# GeTe (R3m): adjusting pressure to reach a required volume per atom

We seek the pressure for which the calculated volume per atom of GeTe (R3m) equals 26.91 Å³ within 0.07 Å³. All runs use r2SCAN in GPAW. Only the settings 0, 0.5, 1 and 2 GPa can be computed.

We begin at 0 GPa, which yields 27.68 Å³.

The value so far is too high. Since pressure lowers the volume per atom, the next setting is 1 GPa, which gives 26.88 Å³.

Since this value is within the tolerance, no further run is needed. In total, the search took two runs.